Calculations with GFN1-xTB in tblite determine the biaxial strain in the (0001) plane at which the volume per atom of SiGe3 (R-3m) comes to 23.816 Å³, within 0.030 Å³. The choice of setting is restricted to 0, +0.5, +1 and +1.5 %.

The search begins at 0 %, giving 23.733 Å³. Because stretching a crystal usually gives it more volume, a value that is too low calls for a move to +0.5 %. That setting gives 23.895 Å³. Between the neighbouring settings 0 % and +0.5 %, the results pass the target 23.816 Å³ without either coming within the tolerance. Setting +0.5 % comes closest, with 23.895 Å³. By linear interpolation the target would be reached at about +0.26 %.